We want to find the pressure at which the lattice parameter a of ZnCd4HgS6 (Cm) reaches 17.952 Å, within 0.020 Å. To answer this, we run calculations with SevenNet-0 in SevenNet. The calculations are possible at 0, 1, 2, 3 and 4 GPa and at no other setting.

The first run, at 0 GPa, gives 18.150 Å. The current value is too high, and pressure usually shortens the lattice parameters. The next setting is therefore 1 GPa. It returns 18.055 Å. We fit a straight line to the last two runs and find the target at roughly 2.1 GPa. Running at 2 GPa, the nearest available setting, gives 17.965 Å. This lies within the tolerance of the target, so the search ends after three runs.